A search over strain along [11-20] under uniaxial stress for a chosen band gap of TiSn3S8 (R-3m)

Calculations with PBEsol in GPAW 26.7.0 were used to determine at which strain along [11-20] under uniaxial stress the band gap of TiSn3S8 (R-3m) came to 0.398 eV, within 0.004 eV. Only the settings 0, +1, +2 and +3 % were available for the runs.

Starting at 0 %, the first result was 0.448 eV.

Since the first run was at the limit of the range and gave too high a value, every remaining candidate lay on one side of it. The following run used +2 % and returned 0.396 eV. The result lay within the tolerance of the target, so the search for 0.398 eV was complete after two runs.